## AlInO3 (R32): the biaxial strain in the (0001) plane that gives a wanted minimum direct gap

Using GPAW and PBEsol, we sought the biaxial strain in the (0001) plane at which the minimum direct gap of AlInO3 (R32) comes to 3.14 eV, with a tolerance of 0.02 eV. Runs are available only at -4.5, -3, -1.5 and 0 %.

Starting at 0 %, we obtain 2.82 eV. Since the first run was already at an end of the range and came out too low, all remaining settings lie on one side. −3 % is next and gives 3.10 eV. Still short of the target after the last step, we go further to −4.5 %, which yields 3.15 eV. The result is within tolerance, which ends the search after three runs.